Finding a crystal with a wanted minimum direct gap among crystals of space group C2/m

The question here is which of 11 crystals of space group C2/m has a minimum direct gap of 4.5 eV, within 0.2 eV. We calculate the minimum direct gap one candidate at a time, with HSE06 in VASP. Structure relaxation was done in an earlier step, using PBEsol. To guide the choice, here is the known mean atomic mass of each candidate.

| candidate | mean atomic mass (u) |
|---|---|
| Hf3SiO8 | 57.63 |
| Si2Ge | 42.93 |
| AgBiO2 | 87.21 |
| MgBi2O6 | 59.81 |
| Cs4NiPdSb4 | 118.38 |
| YAl4N5 | 26.69 |
| Ga2Si2O7 | 27.96 |
| NbCoO4 | 35.97 |
| VPO5 | 23.13 |
| Ge2OF5 | 32.03 |
| Bi4PClO4 | 96.63 |

Among crystals of space group C2/m, a higher mean atomic mass has mostly gone with a smaller minimum direct gap in earlier results, and the search uses this to choose candidates.

Our first calculation is for Ga2Si2O7, with a result of 5.6 eV. Above target. Going to a higher mean atomic mass, we calculate Hf3SiO8 (57.63 u) and get 4.4 eV. This is the crystal we were looking for, and the search ends here.